This section searches 12 crystals that contain aluminium for a band gap of 0.9 eV, with a tolerance of 0.1 eV. Each candidate is calculated in turn with MS2 using GPAW. The crystal structures used in these calculations had previously been relaxed with r2SCAN. Each candidate's mean atomic mass is known in advance and appears in the following table.

| candidate | structure | mean atomic mass (u) |
|---|---|---|
| AlBN2 | R3m | 16 |
| Nb6AlSb | Pm-3 | 88 |
| Al2AsP | P3m1 | 40 |
| AlInBN3 | P3m1 | 32 |
| BaZrAl2O6 | P4/mmm | 38 |
| Sc3Al2InN6 | Cm | 32 |
| AlInP2 | P-4m2 | 51 |
| Al4SbP3 | Amm2 | 40 |
| AlGaInAs3 | Imm2 | 73 |
| AlInAg2Te4 | I-4 | 108 |
| AlInSbAs | P3m1 | 85 |
| Sc3AlIn2N6 | Cm | 40 |

For crystals that contain aluminium, earlier results indicate that the mean atomic mass and the band gap mostly move in opposite directions: a higher mean atomic mass tends to accompany a smaller value of band gap. The choice of candidates follows this.

The first candidate is AlInP2, with a band gap of 1.9 eV.

This result is too high, so the next candidate has a higher mean atomic mass: AlInSbAs, with 85 u. It gives 0.0 eV.

A straight line through the previous two results reaches the target at a mean atomic mass of about 69 u. Calculating AlGaInAs3, the closest remaining candidate at 73 u, gives 0.9 eV.

This is the crystal that was looked for, and the search ends.